VASP calculations with PBEsol guide the search. The target is a volume per atom of 11.172 Å³ for TaNbN2 (P321), within 0.008 Å³. We vary the strain along [1-100] under uniaxial stress. We restrict the search to the settings we can compute, which are -1.5, -0.75, 0, +0.75 and +1.5 %.

Run one uses +1.5 % and yields 11.317 Å³. Here stretching a crystal usually gives it more volume. Our result is too high, so 0 % is the sensible next step. It yields 11.236 Å³.

A straight line through the last two runs reaches the target at about -1.19 %. The nearest available setting is -1.5 %. It gives 11.155 Å³. The target lies between the results at -1.5 % and 0 %. So we try -0.75 %, between the two. It gives 11.195 Å³. The search ends without a match. Results for -1.5 % and -0.75 % bracket the target of 11.172 Å³, but both miss the tolerance. We report -1.5 % as the closest, at 11.155 Å³. Linear interpolation puts the target near -1.18 %.